This experiment determines, with GLLB-SC in GPAW 26.7.0, the biaxial strain in its plane at which Ga3TeSeS (single layer) has a band gap within 0.03 eV of 2.53 eV. Geometries were taken from a prior relaxation with r2SCAN. Only the settings 0, +0.75, +1.5 and +3 % are available for the calculations.

The first run is made at 0 % and gives 2.78 eV. The first run used an end setting of the range and its result was too high, so only settings on one side remain. The next is +0.75 %, which gives 2.71 eV. On a linear estimate the target lies at about +2.68 %. Of the settings available, +3 % is nearest. It gives 2.14 eV. The last two runs, joined by a straight line, place the target at about +1.46 %. At +1.5 %, the nearest setting available, the result is 2.52 eV. The value is within the tolerance, which ends the search after four runs.